## Search over strain along [001] under uniaxial stress for a target volume per atom in VPt (Pmma)

The aim here is to find the strain along [001] under uniaxial stress at which the volume per atom of VPt (Pmma) reaches 14.84 Å³ within 0.02 Å³, using rVV10 calculations in Quantum ESPRESSO 7.5. Runs are available at 0, +1.5, +3 and +4.5 % and at no other settings, which means the setting in question can only be one of these.

Starting at +4.5 %, the calculation gives 14.88 Å³.
It is known that stretching a crystal usually gives it more volume. With the current value too high, this pointed the search toward +3 %, and the run there gave 14.77 Å³.
Although 14.84 Å³ falls between the results of the adjacent settings +3 % and +4.5 %, neither lies within the tolerance, so the search ends without a match. The best available setting is +4.5 %, giving 14.88 Å³, and interpolating linearly between the two results gives about +4.0 %.